Question: which of 9 crystals of space group P4/mmm that contain oxygen has a maximum zone-centre phonon frequency without LO shift of 715.4 cm⁻¹, within 10.0 cm⁻¹? The maximum zone-centre phonon frequency without LO shift is calculated for one candidate at a time with PBE in the unnamed code. Candidates and their bulk modulus from prior calculations:

| candidate | bulk modulus (GPa) |
|---|---|
| Sr2ZrMnO6 | 159 |
| BaNb2PbO6 | 173 |
| YCd4SbO4 | 75 |
| YCd4AsO4 | 82 |
| GaPb2SbO6 | 144 |
| KScNb2O6 | 180 |
| HfAl2PbO6 | 192 |
| YCd4BiO4 | 69 |
| KLaHf2O6 | 162 |

For crystals of space group P4/mmm that contain oxygen, bulk modulus and maximum zone-centre phonon frequency without LO shift have mostly risen together in earlier results: a higher bulk modulus, a higher maximum zone-centre phonon frequency without LO shift. Candidates are picked accordingly.

For YCd4AsO4, calculated first, the result is 444.2 cm⁻¹. A higher bulk modulus should raise the result. Candidate BaNb2PbO6 (173 GPa) gives 598.7 cm⁻¹. Being below the target, this result points to a crystal with a higher bulk modulus. HfAl2PbO6, whose bulk modulus is 192 GPa, gives 818.1 cm⁻¹. From a linear estimate the target lies at a bulk modulus of about 183 GPa. KScNb2O6, with 180 GPa, comes nearest of those left and gives 755.2 cm⁻¹. Search ended without a match after four runs. From the results so far and the search rule, the wanted crystal should have a bulk modulus between 173 GPa and 180 GPa, but no untried candidate falls in that range. Closest result: KScNb2O6, at 755.2 cm⁻¹.